# Finding the pressure that gives Ag4Bi (Ccce) a set lattice parameter a

We want the pressure at which the lattice parameter a of Ag4Bi (Ccce) reaches 5.646 Å, within 0.001 Å. r2SCAN calculations in VASP 6.6.1 answer this. Our data set gives results at 0, 0.5, 1 and 1.5 GPa only.

At 1.5 GPa the calculation gives 5.637 Å. Physics points the way here: pressure usually shortens the lattice parameters. With the value too low, we pick 1 GPa. The result is 5.646 Å. We are within the tolerance now, and the search stops after two runs.